**Finding the biaxial strain in its plane at which InSe (single layer) reaches a wanted electron affinity**

For InSe (single layer), we ask which biaxial strain in its plane gives an electron affinity of 5.056 eV, with a tolerance of 0.030 eV, and answer it with PBE runs in GPAW 26.7.0. Runs can be performed at 0, +1.2, +2.4 and +4.8 %, but not at any intermediate setting.

Starting at 0 %, we obtain 4.497 eV. A value that is too low at an end setting leaves only one direction open. Moving that way, we try +1.2 % next and find 4.638 eV. Drawing a straight line through the latest two points puts the target near +4.8 %. At +4.8 %, the closest setting, the result is 5.053 eV. That result meets the target of 5.056 eV within the tolerance, and we stop after three runs.